In this example, runs with PBEsol in the unnamed plane-wave code are made at different settings of share of P replaced by As until the mean nearest-neighbour distance of BP (wurtzite) lies within 0.005 Å of 1.967 Å. For this question, the available settings are 0, 25, 50, 75 and 100 % only.

Starting at 0 %, the calculation gives 1.952 Å. An extreme setting was used first, and the value it produced is below the target. Because no setting lies further out, the search proceeds inward to 50 %, which gives 1.981 Å. From a linear estimate based on the last two runs, the target should be reached at roughly 26 %. The nearest available setting is 25 %, so the next run is made there. It gives 1.964 Å. Since this value is within the tolerance, no further run is needed. In total, the search took three runs.